The question addressed was at what share of W replaced by Al the lattice parameter a of WMo (P2/m) would be 2.705 Å, with a tolerance of 0.001 Å. It was answered by a series of PBEsol calculations in VASP. No settings other than 0, 33.3, 66.7 and 100 % could be used for the runs.

The search began at 100 %, where the result was 2.696 Å. Because the opening run sat at an extreme of the range and its result fell short of the target, the search continued from the one side left open. Setting 66.7 % was tried next and yielded 2.705 Å. The run at 66.7 % gave 2.705 Å, which met the target of 2.705 Å, so the search concluded after two runs.